Screening crystals of space group C2/m that contain copper by transverse speed of sound

To identify, among 11 crystals of space group C2/m that contain copper, a crystal with a transverse speed of sound of 2.24 km/s to within 0.08 km/s, MACE-MPA-0 calculations in MACE 0.3.16 are carried out for one candidate after another.

For each candidate the volume per atom has been computed before, and the results are set out here.

```json
[
  {"candidate": "ScGaCu2O4", "volume per atom (Å³)": 12.3},
  {"candidate": "Mg2CuHg3O6", "volume per atom (Å³)": 13.8},
  {"candidate": "Cu5Pt", "volume per atom (Å³)": 12.7},
  {"candidate": "Al4Cu", "volume per atom (Å³)": 15.4},
  {"candidate": "AlGaCu2O4", "volume per atom (Å³)": 10.9},
  {"candidate": "AlGa2Cu3O6", "volume per atom (Å³)": 11.1},
  {"candidate": "CoCu2", "volume per atom (Å³)": 11.7},
  {"candidate": "ScAlCu2O4", "volume per atom (Å³)": 11.7},
  {"candidate": "Cs2CuAgO2", "volume per atom (Å³)": 28.9},
  {"candidate": "ScInCu2O4", "volume per atom (Å³)": 13.8},
  {"candidate": "LiCu7O4", "volume per atom (Å³)": 13.1}
]
```

Which candidate to try is decided with reference to crystals of space group C2/m that contain copper, for which earlier work shows that a larger volume per atom is mostly accompanied by a lower transverse speed of sound.

The calculation for ScInCu2O4, the first candidate, yields 2.55 km/s. As the result exceeds the target, the next candidate should have a larger volume per atom. Al4Cu, with 15.4 Å³, yields 2.29 km/s. This is the crystal that was looked for, and no further candidates need be examined.